Finding the share of Y replaced by Bi at which YCuO2 (R-3m) reaches a target mean nearest-neighbour distance

The question here is at which share of Y replaced by Bi the mean nearest-neighbour distance of YCuO2 (R-3m) reaches 1.9505 Å, within 0.0010 Å. Calculations with SevenNet-0+D3(BJ) in SevenNet are used to answer it. Only the settings 0, 33.3, 66.7 and 100 % were available for the runs.

At 0 %, the first run yields 1.9370 Å.

Because the opening run already used the outermost setting and came out too low, the search could move in one direction only. The next run used 33.3 %, with the result 1.9448 Å.

Drawing a straight line through the last two results puts the target at about 58 %, so the next run is at 66.7 %, the nearest setting available. It gives 1.9512 Å.

With 1.9512 Å at 66.7 %, the target of 1.9505 Å is met, after three runs in total.